At what biaxial strain in the (110) plane does the density of AlGa2Sb2N (I-4m2) reach 5.36 g/cm³, to within 0.01 g/cm³? This is answered with a series of PET-MAD-S 1.6 calculations in UPET. No intermediate settings are available, as runs are limited to -2, -1, 0, +1 and +2 %.

At 0 %, the initial run yields 5.31 g/cm³.

At this point the result is too low. It is known that stretching a crystal usually lowers its density, so the search moves to −1 %, obtaining 5.36 g/cm³. As this falls within the tolerance, the search is complete after two runs.